This experiment searches 13 crystals that contain lithium for a minimum direct gap of 4.7 eV, allowing 0.1 eV either way. Each candidate is calculated separately with r2SCAN+SOC, using the unnamed code.

For each candidate, the table lists the mean nearest-neighbour distance obtained in earlier calculations.

\begin{tabular}{lr}
\hline
candidate & mean nearest-neighbour distance (Å) \\
\hline
Li3VTe4 (P-43m) & 2.61 \\
Sr2LiReO6 (Fm-3m) & 2.07 \\
LiGaSnS4 (I-4) & 2.32 \\
Li7SbO6 (R3) & 1.92 \\
Li7TaO6 (R3) & 1.92 \\
Li7BiO6 (R3) & 1.93 \\
Li7NbO6 (R3) & 1.92 \\
LiBiO2 (R-3m) & 2.37 \\
Li2NbBiO6 (P4/m) & 2.07 \\
LiGaS2 (I-42d) & 2.32 \\
Li2ZnSiSe2S2 (C2) & 2.27 \\
Li2Se (antifluorite) & 2.59 \\
LiTi2BiO6 (R3) & 1.93 \\
\hline
\end{tabular}

Earlier results for crystals that contain lithium show that those with a larger mean nearest-neighbour distance mostly have a smaller minimum direct gap. This guides the choice of the next candidate.

1. We start with Li2NbBiO6. Its minimum direct gap comes out as 0.6 eV.
2. Since the value is too low, the next crystal should have a smaller mean nearest-neighbour distance. The choice is Li7SbO6, at 1.92 Å, and it yields 4.7 eV.

The deviation is within the tolerance. The crystal sought has therefore been found after two runs.